Which of 13 films with (11-20) faces has an ionisation energy of 6.29 eV, within 0.05 eV, is determined by calculating the ionisation energy of one candidate at a time with PBE+D3(BJ) in SIESTA. The crystal structures had been relaxed beforehand with PBEsol. Earlier calculations give the following values of band gap for the candidates.

```
candidate            crystal structure                    film  band gap (eV)
Ga2InP3(11-20)                    P3m1                   7.9 Å            1.3
Mg3ZnSe4(11-20)                   R-3m                   9.6 Å            0.8
Al4Ga2Bi3Sb3(11-20)                  –  9 Å, Bi at the surface            0.5
CdHg4Te4Se(11-20)                  R3m                   6.8 Å            1.2
Al2GaIn2As5(11-20)                 R3m                   4.1 Å            1.8
GaN(11-20)                        R-3m                   9.4 Å            0.6
Al2GaSb3(11-20)                      –  9 Å, Sb at the surface            0.7
HgCdTe2(11-20)                    P3m1                   4.6 Å            2.3
Na3I2Br(11-20)                   P-6m2                   4.3 Å            4.5
GaInN2(11-20)                     P3m1                   8.4 Å            0.8
Al4Ga2Sb3P3(11-20)                   –   9 Å, P at the surface            0.7
Al5Sb4As(11-20)                    R3m                   8.6 Å            0.8
GaAlAs2(11-20)                    P3m1                   4.0 Å            2.0
```

The selection relies on a trend seen in earlier results for films with (11-20) faces: a larger band gap mostly accompanies a higher ionisation energy.

For the first candidate, Ga2InP3(11-20), the ionisation energy comes out as 5.17 eV. Since the value falls short of the target, the search moves to a larger band gap and takes Na3I2Br(11-20) (4.5 eV). Its result is 6.32 eV. With this result the target of 6.29 eV is met within the tolerance, and the search among the crystals ends here.